We want to find, among 12 crystals of space group Pbam, one with a volume per atom of 16.11 Å³, give or take 0.50 Å³. I calculate the volume per atom with PBE in VASP for one candidate after the other.

We already know the mean atomic mass of all the candidates. They are listed here:

| candidate | mean atomic mass (u) |
|---|---|
| TmMnB3C | 44.72 |
| NdCoB4 | 41.07 |
| Sc2Ni5B4 | 38.78 |
| Sr2ZrO4 | 47.21 |
| Li2NiRh2Si2 | 47.79 |
| Ho5In4Ni2 | 127.39 |
| PrFeB4 | 40.00 |
| Mg3Pd5 | 75.63 |
| V5Ga2As | 58.63 |
| Er5Al2Co2 | 112.01 |
| FeRh4Ge3 | 85.67 |
| La2CdFe2 | 100.38 |

Earlier results for crystals of space group Pbam show that those with a higher mean atomic mass mostly have a larger volume per atom, so I used that to guide the choice. First came La2CdFe2. Its volume per atom came out at 23.68 Å³. The value is too high, so the next choice was V5Ga2As, whose mean atomic mass is lower at 58.63 u. It came out at 14.01 Å³. A linear estimate from the last two results points to a mean atomic mass of about 67.70 u. I took Mg3Pd5, the nearest of those left with 75.63 u, and got 15.83 Å³. Since that is close enough to 16.11 Å³, this crystal is the one the search was meant to find, and the search ends after three runs.